Finding the pressure that gives Li2Se (antifluorite) a wanted minimum direct gap

At which pressure does the minimum direct gap of Li2Se (antifluorite) reach 3.91 eV, within 0.04 eV? To answer this, calculations with vdW-DF-cx in VASP 6.6.1 are run at several settings. A run is possible at each of 0, 2, 4, 6 and 8 GPa, and these are the only settings we can use.

A first calculation at 0 GPa returns 3.33 eV.

The first run already used a setting at one end of the available range, and its value came out too low. Only settings on one side of it are therefore left to try, so the search moves on to 4 GPa, which gives 3.75 eV.

Drawing a straight line through the two latest results, we expect the target near 5.5 GPa. We therefore run at 6 GPa, the closest setting available, and obtain 3.93 eV.

This meets the target of 3.91 eV within the tolerance, and so the search is finished.

The table below lists all of the runs described above, in the order in which they were made.

```
pressure (GPa),minimum direct gap (eV)
0,3.33
4,3.75
6,3.93
```